# Biaxial strain in the (010) plane as a control on the density of Li3PO4 (Pnma)

We ask at which biaxial strain in the (010) plane the density of Li3PO4 (Pnma) reaches 2.42 g/cm³, within 0.01 g/cm³, and answer with r2SCAN+D3(BJ)-ATM calculations in the unnamed plane-wave code. Runs are available at 0, +1, +2 and +3 % and at no other setting.

The first run, at 0 %, gives 2.50 g/cm³. It is known that stretching a crystal usually lowers its density. As the present result is too high, the search continues with +2 % and finds 2.44 g/cm³. The linear estimate from the last two runs points to about +2.7 %, so we run at +3 %, the closest available setting. It yields 2.41 g/cm³. This falls inside the tolerance, and no further run is needed.